# Locating a target value of ionisation energy among films with (11-20) faces

Which of 11 films with (11-20) faces has an ionisation energy of 6.12 eV within 0.09 eV? To answer this, candidates were calculated one after another using RPBE as implemented in SIESTA 5.4.2. The structures employed here were taken from earlier relaxations performed with PBE. The band gap of each candidate, as known from earlier calculations, is listed in the table below.

| candidate | crystal structure | film | band gap (eV) |
|---|---|---|---|
| SiGe(11-20) | P3m1 | 4.0 Å, H-capped | 2.29 |
| Mg2Zn2HgTe5(11-20) | R3m | 9.1 Å | 1.85 |
| In5As2P2N(11-20) | R3m | 6.2 Å | 0.65 |
| ZnS(11-20) | P6_3mc | 5.8 Å | 3.14 |
| TiSiC2(11-20) | P6_3mc | 6.4 Å | 0.71 |
| Ba3SbN(11-20) | P6_3/mmc | 7.6 Å | 0.81 |
| Zn5Se2S3(11-20) | R3m | 3.9 Å | 3.35 |
| AlB2P3(11-20) | P3m1 | 8.5 Å | 0.51 |
| La2ZnP2Te(11-20) | P-6m2 | 4.6 Å | 1.29 |
| AlIn4As5(11-20) | R3m | 4.3 Å | 1.80 |
| CdPbTe2(11-20) | R-3m | 9.0 Å | 0.85 |

Earlier results for films with (11-20) faces show that those with a larger band gap mostly have a higher ionisation energy, and this trend was used to guide the choice of candidates. Starting with Mg2Zn2HgTe5(11-20), the calculated ionisation energy is 5.36 eV. Being below the target, this result points to a larger band gap. SiGe(11-20), with 2.29 eV, was therefore calculated next and gives 4.98 eV. For SiGe(11-20), the value departs from the target instead of approaching it. The band gap alone therefore does not account for the trend. As the result falls short of the target, we turned to ZnS(11-20), whose band gap is larger (3.14 eV). The calculated value is 6.15 eV. Its value matches the target of 6.12 eV within the tolerance, so this is the crystal being looked for.